For WO2 (P4_2/mnm), the biaxial strain in the (001) plane is sought at which the strain normal to the plane equals −1.3 % to within 0.2 %. The strain normal to the plane is calculated with PBEsol using VASP. Calculations could be carried out only at the following settings: -2.4, -1.2, +1.2 and +2.4 %.

At −1.2 %, the result was 0.8 %.

Since the value so far is too high and a crystal that is stretched in a plane usually gets thinner across it, the search continued with +2.4 %. This run gave −1.3 %.

This result falls within the accepted tolerance around the target of −1.3 %. No further setting was tested.